### Pressure and the change in volume per atom of Si3GeC4 (R3m)

We look for the pressure that brings the change in volume per atom of Si3GeC4 (R3m) to -3.73 % (tolerance 0.40 %), calculating with PET-OMAD-S in UPET. Runs are only possible at the settings 5, 10, 15 and 20 GPa.

The first run, at 10 GPa, gives -6.87 %. Too low, but one run alone gives no direction. A second run at 15 GPa gives -9.53 %.

A straight line through the last two runs reaches the target at about 4.1 GPa. The nearest available setting is 5 GPa, which gives -3.79 %. This is within the tolerance, so the search ends.